Among 12 thorium vacancies, is there one whose defect formation energy comes to 3.3 eV, within 0.2 eV? The defect formation energy of each candidate is worked out in turn, using PBEsol in the unnamed code. Here are the candidates alongside their outward shift of the neighbours, as found in earlier calculations.

```
candidate,crystal structure,defect,mean outward shift of neighbours (Å)
ThSi,P6_3/mmc,"Th vacancy, cell of 31 atoms",0.01
ThCu2H2,P6/mmm,"Th vacancy, cell of 29 atoms",0.04
ThSbTe,P4/nmm,"Th vacancy, cell of 23 atoms",-0.02
ThPt2,cubic Laves,"Th vacancy, cell of 23 atoms",-0.09
ThFe2SiC,Cmcm,"Th vacancy, cell of 29 atoms",0.02
ThSi2,I4_1/amd,"Th vacancy, cell of 29 atoms",-0.04
ThRu3B2,P6/mmm,"Th vacancy, cell of 35 atoms",-0.04
ThAlRh,P-62m,"Th vacancy, cell of 26 atoms",-0.02
ThAgPO,P4/nmm,"Th vacancy, cell of 31 atoms",0.23
ThSb2,Cmme,"Th vacancy, +1.5% biaxial strain in the (110) plane, cell of 23 atoms",-0.02
ThGa,Pnma,"Th vacancy (site 2 of 2), cell of 31 atoms",-0.03
ThTiB4,Cmmm,"Th vacancy, cell of 23 atoms",0.01
```

Looking at earlier results for thorium vacancies, a larger outward shift of the neighbours generally comes with a higher defect formation energy. This trend, limited to thorium vacancies, shapes the search. The first candidate is the Th vacancy in ThPt2, with a defect formation energy of −2.6 eV. That is too low, so the next candidate should have a larger outward shift of the neighbours: the Th vacancy in ThCu2H2, with 0.04 Å. It gives 4.6 eV. A linear estimate from the two latest results places the target at about 0.02 Å in outward shift of the neighbours. The Th vacancy in ThFe2SiC, at 0.02 Å, is the closest remaining candidate, giving 5.4 eV. Here the rule of thumb fails: the value for the Th vacancy in ThFe2SiC moves away from the target, so the outward shift of the neighbours cannot be all that matters. The search carries on. Since the value is above the target, a crystal with a smaller outward shift of the neighbours comes next. The Th vacancy in ThRu3B2, whose outward shift of the neighbours is −0.04 Å, yields 3.3 eV. With that result, the search has found its crystal, after four runs.